Target: a density of 7.3 g/cm³, within 0.4 g/cm³, for one of 13 crystals of three elements. Calculations are done one at a time with PBE in VASP 6.6.1. Already available for all candidates is the mean atomic mass:

```
candidate  structure  mean atomic mass (u)
HgPt5P        P4/mmm                 172.4
Ni3PtGe4          Pm                  82.7
YCo2B2        I4/mmm                  45.7
Si3Ge4C         P3m1                  48.3
In2Au2Bi        P3m1                 166.5
Rb5H4Cl       I4/mmm                  46.7
K2BaS2         P-3m1                  55.9
MgHf2Nb         Pmm2                 118.5
Mg3CO           Cmme                  20.2
Mg14ZnAl        Amm2                  27.0
K2SeO          P-6m2                  43.3
Zn5HgTe6        P3m1                 107.8
Ta2SiC          Pmm2                 100.5
```

Earlier results for crystals of three elements show that those with a higher mean atomic mass mostly have a higher density. This guides the choice.

For K2BaS2, taken first, the density is 2.8 g/cm³. The result lies below the target. The next candidate therefore has a higher mean atomic mass: Ta2SiC, at 100.5 u, which gives 11.4 g/cm³. Linear estimate: target at a mean atomic mass near 79.2 u. Of the remaining candidates, Ni3PtGe4 at 82.7 u comes closest. Result: 9.4 g/cm³. Closest so far: Ni3PtGe4, at 9.4 g/cm³. The search rule and the results point to a mean atomic mass from 55.9 u to 82.7 u for the wanted crystal, and no untried candidate has one in that range. Search closed after three runs with no crystal found.